Biaxial strain in the (100) plane and the effective hole mass of SrZrAl6O12 (C2)

We search for the biaxial strain in the (100) plane that brings the effective hole mass of SrZrAl6O12 (C2) to 2.395 mₑ within 0.020 mₑ, using PBE in SIESTA 5.4.2. We can run calculations only at -3, -2, -1 and 0 %.

At -3 %, the first run yields 2.181 mₑ. The first run takes the outermost setting and undershoots the target. With settings available on one side only, -2 % comes next and produces 2.286 mₑ. From the last two runs, a linear estimate gives about -1.0 %. The closest setting is -1 %, and it gives 2.401 mₑ. That result meets the tolerance, and the search ends after three runs.